The pressure at which SrGeO3 (R32) has a band gap of 1.78 eV (tolerance 0.03 eV) is determined from a series of PBE calculations with VASP 6.6.1. Calculations are available only at 0, 5, 10, 15 and 20 GPa.

Run 1: 0 GPa, result 1.30 eV.

Run 1 was placed at a boundary setting and returned a value below the target. All remaining candidates lie on one side of it. The next run, at 10 GPa, returned 1.64 eV.

A straight line through the last two runs reaches the target at about 14.1 GPa. The nearest available setting is 15 GPa, which gives 1.78 eV.

The deviation from the target 1.78 eV is within the tolerance, so the search stops here.